The task is to locate the biaxial strain in the (001) plane at which Si5SnC6 (Cm) reaches a volume per atom of 11.014 Å³, with a tolerance of 0.030 Å³. Calculations were done with PBEsol in the unnamed plane-wave code. Only the following settings can be checked: -1.2, 0, +1.2 and +2.4 %.

Starting at 0 % yields 11.182 Å³. The value so far is too high. Since stretching a crystal usually gives it more volume, the next run moves to −1.2 %, which gives 11.005 Å³. The result meets the target (11.014 Å³) within tolerance. Search complete. Between the runs, interpolation puts exactly 11.014 Å³ at about −1.14 %.